This search asks which pressure gives NbO2 (rutile) a mean nearest-neighbour distance of 1.9892 Å, to within 0.0010 Å. Each step is an r2SCAN calculation in VASP. We can compute the crystal only at 0, 2, 4, 6 and 8 GPa.

The first run, at 4 GPa, gives 1.9924 Å. The current value is too high. It is known that pressure usually brings the atoms closer together, so the search shifts to 6 GPa and finds 1.9866 Å. The target of 1.9892 Å falls in the gap between neighbouring settings 4 GPa and 6 GPa, and both results miss it by more than the tolerance. The search therefore settles on the nearer one, 6 GPa, with 1.9866 Å, and notes that a straight line between the two results meets the target at about 5.1 GPa.